## Searching films that contain copper for a target work function

Using PBE in GPAW 26.7.0, we calculate the work function of 13 films that contain copper one at a time until one lies within 0.030 eV of 4.701 eV.

Earlier calculations give the mean nearest-neighbour distance for every candidate. These values are collected in the following table.

```
candidate,crystal structure,film,mean nearest-neighbour distance (Å)
Cu3Sn(10-10),P6_3/mmc,9.7 Å,2.59
CuS2(100),Pnnm,7.1 Å,2.14
Co2Cu(110),I4/mmm,7.2 Å,2.41
AlCu(001),Pmmn,15.5 Å,2.57
AlCuRu(110),–,"8 Å, Ru at the surface",2.44
Al2CuAg2(001),C2/m,13.9 Å,2.70
Al6CuPt2(10-10),P-3m1,7.2 Å,2.48
ZnCu(110),CsCl type,8.4 Å,2.58
InCuTe2(010),C2/m,6.2 Å,2.73
TaCu(11-20),WC type,8.4 Å,2.61
CoCuAs4(110),P-1,11.6 Å,2.37
CuAg2Sn(010),P2_1/m,4.6 Å,2.75
Mn3Cu2Pt5Sb5(110),–,"11 Å, Cu at the surface",2.61
```

Among films that contain copper, a larger mean nearest-neighbour distance has mostly gone with a smaller work function in earlier results. The search uses this to choose candidates.

The first candidate is Mn3Cu2Pt5Sb5(110). Its work function comes out as 4.644 eV. This is too low, so the next candidate has a smaller mean nearest-neighbour distance: ZnCu(110), with 2.58 Å. It gives 4.565 eV. Against expectation, ZnCu(110) moved the result away from the target. The mean nearest-neighbour distance alone does not decide, and the search continues. We need a higher value and therefore a smaller mean nearest-neighbour distance. The next candidate, AlCu(001) (2.57 Å), yields 4.191 eV. AlCu(001) does not follow the rule of thumb: its result lies further from the target. Other factors besides the mean nearest-neighbour distance matter, so we continue. We need a higher value and therefore a smaller mean nearest-neighbour distance. The next candidate, CoCuAs4(110) (2.37 Å), yields 4.772 eV. Drawing a straight line through the last two results gives a mean nearest-neighbour distance of about 2.39 Å for the target. Next, then, is Co2Cu(110) (2.41 Å), with 4.680 eV. With this result the target of 4.701 eV is met, and the search among the crystals is complete.